The density of Co5Cu3 (Fmm2) as a function of biaxial strain in the (010) plane

We look for the biaxial strain in the (010) plane that brings the density of Co5Cu3 (Fmm2) to 9.50 g/cm³, to within 0.01 g/cm³, calculating with PBEsol in VASP. Calculations were possible only at -1.5, -1, -0.5 and 0 %.

We start at 0 %, which gives 9.37 g/cm³. The value so far is too low. Since stretching a crystal usually lowers its density, the next setting should lie on the side that corrects this, so we try −1 %, which gives 9.50 g/cm³. Since the result now agrees with the target within the tolerance, no further runs are needed.